For Mg3ZnSe4 (R-3m), the shear strain between [0001] and [1-100] is varied until the band gap comes within 0.006 eV of 0.706 eV, with each setting calculated in Quantum ESPRESSO at the PBEsol level. Runs are possible at the following settings only: 0, +2.25, +4.5 and +6.75 %.

The search is started at 0 %, where 0.835 eV is found.

With the first run made at a limit of the range and its value too high, settings on only one side are left for consideration. +2.25 % is selected next. The result is 0.803 eV.

Since the last change brought the value closer but not yet to the target, a run at +6.75 %, beyond the previous setting, is carried out and yields 0.710 eV.

This result is accepted as within the tolerance, and the search is concluded.